## Finding a wanted degree of spin polarisation near the Fermi level among crystals that contain aluminium

We search 11 crystals that contain aluminium for one with a degree of spin polarisation near the Fermi level of 32.80 %, within 3.00 %. Each candidate is calculated in turn with rSCAN in VASP. The crystal structures were relaxed beforehand with PBE. For guidance, the table below gives the known mean atomic mass of each candidate.

| candidate | structure | mean atomic mass (u) |
|---|---|---|
| TiAlCoNi | P4mm | 48 |
| Nb3Mn3Al2 | R3m | 62 |
| TiAlCoAg | P4mm | 60 |
| AlRuBi2O6 | R3 | 64 |
| La2AlNiO6 | R-3 | 46 |
| Sc2AlRuO6 | R3 | 31 |
| Ti2AlRuO6 | R3 | 32 |
| La2AlRuO6 | R-3 | 50 |
| MnAlAu2 | Heusler | 119 |
| Zr2MnAl | Heusler | 66 |
| La2AlFeO6 | P4/mmm | 46 |

Earlier results for crystals that contain aluminium show that those with a higher mean atomic mass mostly have a lower degree of spin polarisation near the Fermi level. This guides the choice of candidates. For TiAlCoAg, the first candidate, the degree of spin polarisation near the Fermi level is 40.85 %. Too high, so we pick a higher mean atomic mass. For AlRuBi2O6, with 64 u, we get 99.93 %. The result for AlRuBi2O6 moved away from the target, against the rule of thumb. So the mean atomic mass is not all that counts. We continue the search. Since the value is too high, we move to MnAlAu2, which has a higher mean atomic mass (119 u). The result is 32.55 %. This is the crystal we were after, which ends the search after three runs.